The minimum optical phonon frequency of Be2Ge (antifluorite) is to be brought to 330.8 cm⁻¹, within 2.0 cm⁻¹, by adjusting the biaxial strain in the (110) plane. All runs use PBEsol in the unnamed code. Results can be obtained at 0, +0.75, +1.5 and +2.25 %. Intermediate or additional settings are not available.

A first calculation is made at 0 %, with the result 365.9 cm⁻¹.
An extreme setting was used for the first run, and the resulting value exceeded the target. The remaining settings all lie on one side of it. Of these, +1.5 % came next and gave 342.4 cm⁻¹.
A linear estimate from the last two results places the target near +2.24 %. At +2.25 %, the closest setting available, the value is 330.6 cm⁻¹.
The value is sufficiently close to the target of 330.8 cm⁻¹, and the search is complete after three runs.